### Finding the share of Mg replaced by Cd that gives MgZnCu (Imma) the wanted distance to the site's neighbours

At which share of Mg replaced by Cd does the distance to the site's neighbours of MgZnCu (Imma) come to 3.0115 Å, within 0.0003 Å? Calculations with PET-OMat-S in UPET 0.3.1 answer this. Runs are possible at 0, 8.33, 12.5 and 25 % and at no other setting.

The search begins at 25 %. The result is 3.0127 Å.

The starting setting sat at the edge of what is available, and the value it produced is too high. That leaves only settings on one side. Running 12.5 % next gives 3.0123 Å.

Going the same way, further than before, the run at 8.33 % gives 3.0115 Å.

This meets the tolerance, and no further runs are needed.

For reference, all runs are collected in the following table in the order they were made.

\begin{tabular}{lr}
\hline
share replaced (\%) & mean distance to neighbours (Å) \\
\hline
25 & 3.0127 \\
12.5 & 3.0123 \\
8.33 & 3.0115 \\
\hline
\end{tabular}